This search looked for the biaxial strain in the (010) plane that brought the density of ZrSi5N8 (Pm) to 3.249 g/cm³, with a tolerance of 0.010 g/cm³, using GFN1-xTB in tblite 0.8.0. Calculations could be carried out only at -1.5, 0, +1.5 and +3 %.

Starting at 0 %, the calculated value was 3.393 g/cm³.

At this point the result was too high. It is known that stretching a crystal usually lowers its density. The search therefore moved to +1.5 %, which gave 3.322 g/cm³.

A linear estimate from the last two runs put the target at about +3.0 %, so the next run was made at the nearest available setting, +3 %. It gave 3.250 g/cm³.

This was within the tolerance of the target, and the search ended after three runs.